## Searching among crystals that contain sulfur for a given minimum direct gap

One of 10 crystals that contain sulfur is wanted whose minimum direct gap is 1.94 eV within 0.06 eV. The minimum direct gap comes from LDA (VWN) runs in FLEUR, one crystal per run. Structures were relaxed beforehand with r2SCAN.

The table gives the known mean atomic mass of every candidate.

```
candidate	mean atomic mass (u)
Tl3AsS3 (R3m)	112.0
Na3SbS4 (I-43m)	39.9
PtS (P4_2/mmc)	113.6
CaCu2SiSeS3 (Cm)	46.3
InTlS2 (I4/mcm)	95.8
RbInS2 (I4/mcm)	66.1
Zn4Se3S (P-43m)	66.3
KInS2 (I4/mcm)	54.5
Pb4Te2SeS (Pmm2)	149.4
CsInS2 (I4/mcm)	78.0
```

The mean atomic mass serves as a guide here, since earlier results for crystals that contain sulfur show that a higher mean atomic mass mostly comes with a smaller minimum direct gap.

1. The first candidate is KInS2, with a minimum direct gap of 2.02 eV.
2. Above the target. Next is RbInS2, whose mean atomic mass is higher at 66.1 u, with a result of 1.99 eV.

That is the crystal sought. Search complete after two runs.